Which of 10 crystals that contain aluminium has a density of 3.7 g/cm³, within 0.2 g/cm³? We answer this one candidate at a time. Each calculation uses PET-MAD-S 1.6 in UPET 0.3.1.

We already know the mean atomic mass of every candidate. The table lists these values.

| candidate | structure | mean atomic mass (u) |
|---|---|---|
| AlGa5InSb7 | R3m | 95.91 |
| AlRu | P2_13 | 64.03 |
| AlWN2 | P6_3/mmc | 59.71 |
| AlGa3In2N6 | P31m | 45.82 |
| Al3InAsPN2 | Pm | 41.21 |
| AlBSbAs | P3m1 | 58.62 |
| AlB4As5 | R3m | 44.48 |
| AlGa4P5 | I-4 | 46.07 |
| Al6SbN5 | P3m1 | 29.47 |
| GaAlAs2 | I-42d | 61.64 |

Earlier results for crystals that contain aluminium show a pattern. Those with a higher mean atomic mass mostly have a higher density. This guides the choice.

We start with AlGa3In2N6. The result is 6.1 g/cm³. The result lies above the target. So we move to a lower mean atomic mass. Al6SbN5, with 29.47 u, gives 3.8 g/cm³. This crystal is the one we were looking for. The search ends.